**Selecting among crystals of space group P3m1 by effective electron mass**

Which of 11 crystals of space group P3m1 has an effective electron mass of 0.678 mₑ, within 0.020 mₑ? The effective electron mass is calculated for one candidate at a time with PBEsol in Quantum ESPRESSO.

The band gap of each candidate has been calculated before. The table that follows reports these results.

| candidate | band gap (eV) |
|---|---|
| Be2Cd2TeSe3 | 1.085 |
| CaZn2O3 | 1.209 |
| ZnCdSe2 | 0.626 |
| BaSrPbF6 | 4.755 |
| Si2Ge | 0.435 |
| Ca2SbI | 1.558 |
| CaZn2Cd3S6 | 1.358 |
| CsNaSnF6 | 5.240 |
| YAl2InN4 | 1.297 |
| BaZrS3 | 1.236 |
| Zn2Cd2Te2SeS | 0.588 |

In earlier results for crystals of space group P3m1, the band gap and the effective electron mass mostly rise together, so a larger band gap points to a larger effective electron mass. This rule informs the choice.

Starting with YAl2InN4, we obtain 0.214 mₑ. The result falls short of the target. We therefore turn to BaSrPbF6, whose band gap of 4.755 eV is larger. Its value is 0.700 mₑ. The next candidate, Ca2SbI, has a smaller band gap of 1.558 eV, since the last result was too high. It gives 0.664 mₑ. This lies within the tolerance. This crystal is the one that was sought.